Finding the biaxial strain in the (0001) plane that gives Ga2In2TeSe3 (P3m1) the wanted density

This part concerns Ga2In2TeSe3 (P3m1). Using PBE+D3(BJ) calculations in VASP 6.6.1, I search for the biaxial strain in the (0001) plane at which its density is 5.564 g/cm³, give or take 0.020 g/cm³. Runs are possible only at -4.5, -3, -1.5 and 0 %, so the answer has to come from these settings.

At -3 % I get 5.635 g/cm³.

The value so far was too high. Since stretching a crystal usually lowers its density, I moved to -1.5 %, on the side this points to, and obtained 5.518 g/cm³.

The search stops here without success. Between the neighbouring settings -3 % and -1.5 %, the result passes the target of 5.564 g/cm³, but neither of them comes within the tolerance. Of the two, -1.5 % is closer, giving 5.518 g/cm³. Linear interpolation between their results puts the target at about -2.1 %.